For ScAlIn2O6 (R3), find the pressure that gives a lattice parameter c of 13.73 Å, within 0.03 Å. Method PET-OMat-S, program UPET. Runs are possible only at 0, 5, 10 and 15 GPa.

At 0 GPa the result is 14.26 Å. The result so far is too high, and pressure usually shortens the lattice parameters. 5 GPa is therefore next and gives 14.05 Å. The last step helped but fell short, so 15 GPa is next, giving 13.72 Å. This lies within tolerance. No further runs are needed. Interpolated between the runs, the setting for exactly 13.73 Å is about 14.70 GPa.